Target: a mean nearest-neighbour distance of 2.5857 Å for ZnTe (wurtzite), within 0.0040 Å. The setting varied is pressure, and each run uses Stillinger-Weber in LAMMPS. The available settings are limited to 0, 2, 4 and 6 GPa.

The search starts at 0 GPa, which gives 2.6418 Å.

The value so far is too high. Since pressure usually brings the atoms closer together, the next setting is 4 GPa, which gives 2.5855 Å.

This is within the tolerance, so the search ends.